In this part we want to find which of 11 point defects in crystals that contain gallium has a defect formation energy of 2.150 eV, within 0.300 eV. The defect formation energy is calculated for one candidate at a time with PBEsol in VASP. From earlier calculations we already know the outward shift of the neighbours for every candidate. These values are shown here:

```
candidate,crystal structure,defect,mean outward shift of neighbours (Å)
AlGaIn2As4,R3m,"Al-on-As antisite (next to 1 Ga and 3 In), cell of 32 atoms",0.028
GaIn2As2P,P-4m2,"Ga-on-In antisite (next to 2 As and 2 P), cell of 24 atoms",-0.139
Al3GaSb3As,R3m,"Ga vacancy, cell of 31 atoms",-0.291
Y3AlGaN5,Cm,"Y vacancy (site 1 of 3), cell of 29 atoms",0.146
AlGaAsN,P3m1,"Al-on-Ga antisite (4-fold site), cell of 32 atoms",-0.063
Sc3Al3Ga2P8,Cmm2,"Ga-on-P antisite (next to 2 Al, 1 Ga and 1 Sc), cell of 32 atoms",-0.012
AlGaO3,Cm,"Ga vacancy (4-fold site), cell of 29 atoms",0.009
YAl4GaN6,Cm,"N vacancy (site 1 of 6), cell of 35 atoms",-0.110
Ga3InN4,P3m1,"N vacancy (site 2 of 4), cell of 31 atoms",-0.041
GaIn2Sb3,P3m1,"Sb vacancy (next to 4 In), cell of 23 atoms",-0.330
GaBP2,R3m,"P vacancy (next to 3 B and 1 Ga), cell of 27 atoms",0.165
```

Our choice was guided by earlier results for point defects in crystals that contain gallium, where those with a larger outward shift of the neighbours mostly also have a higher defect formation energy.

For the Y vacancy in Y3AlGaN5, our first candidate, we get a defect formation energy of 7.898 eV. Since this is too high, the next candidate should have a smaller outward shift of the neighbours. We chose the Ga-on-In antisite in GaIn2As2P (-0.139 Å) and got -0.247 eV. A straight line through the last two results puts the target at an outward shift of the neighbours of about -0.055 Å. Of the candidates left, the Al-on-Ga antisite in AlGaAsN comes nearest (-0.063 Å), and it gives -1.446 eV. The result for the Al-on-Ga antisite in AlGaAsN is further from the target than before, which the rule of thumb did not predict. The outward shift of the neighbours is only part of the story, and the search goes on. Since the value fell short of the target, the Al-on-As antisite in AlGaIn2As4 was chosen for its larger outward shift of the neighbours of 0.028 Å. Its result was 2.017 eV. Since this is within the tolerance of the target, we can stop here.